## Screening of crystals that contain oxygen for a set elastic constant C11

MACE-MPA-0 calculations in MACE are run one candidate at a time to find which of 10 crystals that contain oxygen has an elastic constant C11 of 244.7 GPa, within 9.0 GPa. From earlier calculations, the volume per atom is known for every candidate:

```
candidate           volume per atom (Å³)
MnZnO2 (I4_1/amd)                 10.952
Sr2FeBiO6 (Fm-3m)                 13.862
Na3SbO4 (P-43n)                   15.602
ScInO3 (R-3c)                     12.752
ZrHfSnO6 (P3m1)                   11.157
HfAu2PbO4 (P-3m1)                 16.081
ZnCdO2 (P-6m2)                    14.171
La2ScInO6 (P4/mmm)                14.021
ZrO2 (P4_2/nmc)                   11.762
Rb3LiO2 (Pn-3m)                   23.971
```

The choice is guided by earlier results for crystals that contain oxygen: those with a larger volume per atom mostly have a lower elastic constant C11.

Starting with Na3SbO4, the elastic constant C11 comes out as 97.3 GPa. Too low. Next comes ZrHfSnO6, whose volume per atom is smaller at 11.157 Å³, and it gives 374.6 GPa. From a linear estimate through the last two results, the target lies near a volume per atom of 13.239 Å³. The closest remaining candidate is ScInO3, at 12.752 Å³, giving 242.0 GPa. That value lies within the tolerance, and the search among crystals ends here after three runs.